**Screening films with (10-10) faces for a chosen surface energy**

We now ask which of 13 films with (10-10) faces has a surface energy of 0.77 J/m², within 0.10 J/m², calculating the surface energy for one candidate at a time with PBEsol in VASP 6.6.1.

Earlier calculations provide the mean nearest-neighbour distance for each of the candidates, and we collect these values in the table that follows.

| candidate | crystal structure | film | mean nearest-neighbour distance (Å) |
|---|---|---|---|
| Ni2RuSi6(10-10) | P-3m1 | 10.0 Å | 2.315 |
| CdAuSn2(10-10) | P-3m1 | 3.9 Å | 2.777 |
| VP(10-10) | NiAs type | 5.4 Å | 2.333 |
| Mg5Pb(10-10) | P-62m | 9.6 Å | 3.099 |
| ZnSe(10-10) | P6_3mc | 10.3 Å | 2.380 |
| Hf3Sb2S3(10-10) | P-62m | 6.2 Å | 2.472 |
| TaCu(10-10) | R-3m | 4.0 Å | 2.551 |
| V2WC3(10-10) | P-62c | 8.5 Å | 2.029 |
| HfRe2(10-10) | P6_3/mmc | 13.6 Å | 2.680 |
| Al5Mo(10-10) | P6_322 | 12.7 Å | 2.681 |
| NiTe(10-10) | NiAs type | 13.8 Å | 2.577 |
| HfTiC2(10-10) | R-3m | 3.6 Å | 2.087 |
| Ta2NbN3(10-10) | P-62m | 13.5 Å | 2.047 |

Since earlier results for films with (10-10) faces mostly pair a larger mean nearest-neighbour distance with a lower surface energy, we can use the mean nearest-neighbour distance to steer the search among these candidates.

1. We start with Ta2NbN3(10-10), whose surface energy comes out as 3.54 J/m².
2. This is too high, so a crystal with a larger mean nearest-neighbour distance is chosen next: Al5Mo(10-10), with a mean nearest-neighbour distance of 2.681 Å. It gives 2.10 J/m².
3. As the last result is too high, we pick Mg5Pb(10-10), whose mean nearest-neighbour distance of 3.099 Å is larger, and find 0.78 J/m².

Since this is within the tolerance of the target, this crystal is the one we were looking for.